Searching crystals of space group C2 for a target maximum zone-centre phonon frequency without LO shift

Goal: among 11 crystals of space group C2, one with a maximum zone-centre phonon frequency without LO shift of 861 cm⁻¹, within 30 cm⁻¹. The maximum zone-centre phonon frequency without LO shift is calculated per candidate with MACE-MPA-0 in MACE.

Below, the candidates are listed with their known mean atomic mass.

| candidate | mean atomic mass (u) |
|---|---|
| AuSnAs | 130 |
| TaNb3Sb4 | 118 |
| Si3Se2O4 | 34 |
| Ga6AsP5 | 54 |
| CsCrP2Se7 | 73 |
| Ge6Te3Se2S | 84 |
| TiSi2CO8 | 20 |
| Hf2GeO6 | 58 |
| La2TaNbO8 | 57 |
| Hf3Si3N8 | 52 |
| Nb8AsP7 | 65 |

Earlier results for crystals of space group C2 suggest a rule. Those with a higher mean atomic mass mostly show a lower maximum zone-centre phonon frequency without LO shift, and this steers the choice.

First we calculate TaNb3Sb4: the maximum zone-centre phonon frequency without LO shift is 223 cm⁻¹.

The result falls short of the target. We pick a crystal with a lower mean atomic mass, Hf2GeO6 at 58 u, and obtain 866 cm⁻¹.

This is the crystal the search was looking for.